Screening of crystals that contain titanium by Debye temperature

The question addressed was which of 13 crystals that contain titanium would have a Debye temperature of 687 K with a tolerance of 20 K. Calculations with PBEsol in VASP 6.6.1 were performed on one candidate at a time.

Previously calculated values of the volume per atom for the candidates were as follows.

```
candidate,structure,volume per atom (Å³)
Zr2TiNbN4,P-6m2,10.8
Ba4ZrHf2TiO12,P4/mmm,13.9
LaTiAlPbO6,F-43m,11.4
ZrHf2TiN4,I-4m2,11.0
Ti2TaB6,R-3m,8.6
TiNb2C3,Immm,10.7
Y3TiN4,Pm-3m,13.0
TiO2,P6_222,19.7
ScTi3Ru4,Im-3m,14.5
TiPd3,Cu3Au type,14.4
ZrTiN,Pmn2_1,13.9
TiFeSb,half-Heusler,16.9
TiAlAu,half-Heusler,18.3
```

Among crystals that contain titanium, a larger volume per atom had been found mostly to go with a lower Debye temperature in earlier results. The search made use of this trend. The first candidate was TiAlAu, whose Debye temperature came out as 337 K. To raise the result, a candidate with a smaller volume per atom was selected, namely Y3TiN4 (13.0 Å³). It gave 687 K. This crystal satisfied the requirement of 687 K, and the search closed after two runs.